Strain along [110] under uniaxial stress as a route to a target maximum zone-centre phonon frequency without LO shift in WO3 (ReO3 type)

At which strain along [110] under uniaxial stress does the maximum zone-centre phonon frequency without LO shift of WO3 (ReO3 type) reach 625.46 cm⁻¹, within 3.00 cm⁻¹? Calculations with r2SCAN in VASP 6.6.1 answer this. Runs could be performed at -3, -2, -1 and 0 % and at no other settings.

To begin with, a run at 0 % gives 587.85 cm⁻¹. With the first run placed at the extreme end of the range and its result too low, the search could only move in one direction. -1 % was therefore tried next, giving 605.83 cm⁻¹. Drawing a straight line through the last two results puts the target near -2.1 %, so the next run is at -2 %, the closest setting available. It gives 624.06 cm⁻¹. That result is within the tolerance, and no further runs were needed.

In the table that follows, the runs discussed above are given in chronological order.

```
strain (%)  max. phonon at Γ, no LO shift (cm⁻¹)
0                                         587.85
-1                                        605.83
-2                                        624.06
```